Exercise: finding a target elastic constant C33 among crystals of space group P-3m1

Among 11 crystals of space group P-3m1, which one has an elastic constant C33 of 104.39 GPa, to within 10.00 GPa? Each candidate is calculated in turn with PET-OMat-S, using UPET.

Earlier calculations give the volume per atom of each candidate, as listed in the table below.

```
candidate	volume per atom (Å³)
InAuSn2	28.51
NiAgSb2	20.89
NiPdBi2	21.44
Mg3Sb2	26.55
FeHgSb2	22.25
SrAg2Se2	25.32
HfTi3AlN3	12.03
Ta5VC4	13.03
CdNiSn2	21.95
Ti4Sn2CN	14.82
CuAgSn2	21.76
```

To guide the choice, we rely on earlier results for crystals of space group P-3m1: where the volume per atom is larger, the elastic constant C33 is mostly lower. First, HfTi3AlN3 is calculated, giving an elastic constant C33 of 333.43 GPa. This is too high, so the next candidate should have a larger volume per atom: CdNiSn2, with 21.95 Å³. It gives 101.09 GPa. This crystal meets the requirement, so no further candidates need to be checked.